# BiS2 (C2/m): reaching a target band gap by varying the strain along [100] under uniaxial stress

We want to find the strain along [100] under uniaxial stress at which the band gap of BiS2 (C2/m) reaches 0.829 eV, within 0.010 eV. To answer this, we run PBEsol calculations in GPAW 26.7.0. We are restricted here to a fixed set of settings, namely -1.6, -0.8, 0, +0.8 and +1.6 %.

We begin at 0 %, which gives 0.893 eV. The result exceeds the target, and we do not yet know which way to go. So we try +1.6 %, where the value is 1.005 eV. If we draw a straight line through the last two results, it meets the target near -0.91 %. We therefore run at -0.8 %, the closest available setting, and obtain 0.835 eV. With this, the target of 0.829 eV is met within the tolerance, and we stop.